Finding a crystal with a set band gap among crystals that contain strontium

We searched 16 crystals that contain strontium for one with a band gap of 2.949 eV (within 0.200 eV). Candidates were calculated one after another with LDA in GPAW 26.7.0. Before these calculations, all structures had already been relaxed with r2SCAN. The mean atomic mass was already known for every candidate and is listed below.

| candidate | mean atomic mass (u) |
|---|---|
| BaSrZr2O6 (Cmmm) | 50 |
| BaSrScNbO6 (R3) | 46 |
| SrCdO2 (P4/mmm) | 58 |
| BaSrHfTiO6 (P4/mmm) | 55 |
| SrAgSF (P4/nmm) | 62 |
| NaSrHfNbO6 (F-43m) | 48 |
| SrHfO3 (cubic perovskite) | 63 |
| Sr3P2O8 (R-3m) | 35 |
| Sr4Te3S (Pm-3m) | 96 |
| Sr2SnS4 (Ama2) | 60 |
| Ba3SrNb2O9 (P6_3/mmc) | 55 |
| SrCaHf2O6 (P4/mmm) | 58 |
| SrPb3 (R-3m) | 177 |
| Sr2MgTeO6 (Fm-3m) | 42 |
| SrAgSBr (P4/nmm) | 77 |
| SrHfSi3O9 (P-6c2) | 35 |

We used a trend from earlier results for crystals that contain strontium: those with a higher mean atomic mass mostly have a smaller band gap.

A first calculation for SrAgSF gave 1.044 eV. Since the result was too low, we chose Sr3P2O8, with a lower mean atomic mass (35 u). Its result was 5.443 eV. The last two results, on a straight line, pointed to a mean atomic mass of about 50 u. Among those left, BaSrZr2O6 (50 u) was nearest. Its result was 3.088 eV. This crystal met 2.949 eV, which ended the search after three runs.